# Share of Ni replaced by Li as a control on the density of states near the Fermi level of MgInNi2 (I4/mmm)

I sought the share of Ni replaced by Li at which the density of states near the Fermi level of MgInNi2 (I4/mmm) comes to 0.40 states/eV per atom with a tolerance of 0.01 states/eV per atom, running PBEsol calculations in SIESTA at several settings. The available data are limited to the settings 0, 25, 50, 75 and 100 %.

At 0 %, the starting point, the result is 0.57 states/eV per atom. I began at one end of the range of settings, and the result there was too high. All remaining candidates lie on the opposite side, so the second run uses 25 %. It gives 0.51 states/eV per atom.

The straight line through the previous two results meets the target near 71 %. I chose 75 % as the closest setting and obtained 0.34 states/eV per atom. Drawing a straight line through the two most recent points, I expect the target at about 57 %. The nearest setting I can use is 50 %, giving 0.41 states/eV per atom. That is close enough to 0.40 states/eV per atom, and the search is complete.